### Ionisation energy of SiO2 (rutile) as a function of thickness of a film with (001) faces

A series of PBEsol calculations with GPAW 26.7.0 was used to identify the thickness of a film with (001) faces at which the ionisation energy of SiO2 (rutile) comes to 7.971 eV, within 0.060 eV. Calculations are available only at the following settings: 5.4, 6.7, 8.1 and 9.4 Å.

The first setting, 8.1 Å, gives a value of 6.793 eV. This is too low, and since the direction of change is not yet known, a second run was made at 9.4 Å. It gives 6.711 eV. The last step went in the wrong direction, so the next run was made on the other side, at 5.4 Å. It gives 7.957 eV. The result is within the tolerance, so no further runs were required.